## Selecting from films that contain tin by ionisation energy

We search among 10 films that contain tin for one with an ionisation energy of 7.811 eV within 0.100 eV, computing one candidate at a time with PBE in VASP 6.6.1.

Before the search starts, we list the mean nearest-neighbour distance of each candidate from earlier calculations.

```
candidate,crystal structure,film,mean nearest-neighbour distance (Å)
SnO2(100),–,"7 Å, O at the surface",2.050
SnS2(001),Fd-3m,10.5 Å,2.548
Sn2TeSe(11-20),R-3m,4.4 Å,2.832
Sn3TeSe2(11-20),P-3m1,4.4 Å,2.809
Sn4PbSe5(100),I4/mmm,4.3 Å,2.796
Cd2Sn3O8(100),C2/m,10.6 Å,2.100
TiSnO4(110),I4_1md,7.1 Å,1.923
SnPb4Te4Se(100),Imm2,4.6 Å,2.982
SiSnC2(110),I-42d,10.1 Å,1.937
MgSnTeC(11-20),R3m,5.8 Å,2.159
```

Among films that contain tin, a larger mean nearest-neighbour distance has mostly gone together with a lower ionisation energy in earlier results, and the search makes use of this.

The search opens with Sn3TeSe2(11-20). Its ionisation energy is 4.785 eV. To raise the result, we pick TiSnO4(110), whose mean nearest-neighbour distance is smaller at 1.923 Å. The calculation gives 7.774 eV. The result lies within the tolerance. We take this crystal as the answer and end the search.